Among 10 crystals that contain sulfur, which one has a minimum direct gap of 2.444 eV, within 0.080 eV? LDA calculations in CP2K are run for one candidate at a time. From earlier calculations, the candidates have the following values of formation energy.

```
candidate        formation energy (eV/atom)
Al8Se7S (P3m1)                        -0.75
Mg5ZnSeS5 (P2)                        -1.29
FeS2 (Pa-3)                           -0.88
ZnCdHgS3 (Imm2)                       -0.61
ScAl2InS6 (Cm)                        -1.28
SnS2 (P6_3mc)                         -0.50
Ca5SeS4 (C2/m)                        -2.32
Mg3Se2S (P-3m1)                       -1.31
Mg5Se2S3 (R3m)                        -1.32
Mg4Se3S (Pm-3m)                       -1.28
```

For crystals that contain sulfur, earlier results indicate that the minimum direct gap is mostly smaller where the formation energy is higher. The search uses this to decide which candidate to try.

The first candidate is Al8Se7S. Its minimum direct gap is 1.974 eV.

This is too low. The next candidate is FeS2, whose formation energy is lower, at -0.88 eV/atom. It gives 0.245 eV.

For FeS2, the value moved the wrong way. The formation energy is not the only factor. The search goes on. Since the result is too low, the next candidate has a lower formation energy. It is Ca5SeS4, whose formation energy is -2.32 eV/atom. The calculation gives 2.557 eV.

Too high. Next is a crystal with a higher formation energy, Mg5Se2S3 at -1.32 eV/atom. Result: 2.405 eV.

This crystal meets the target. Done.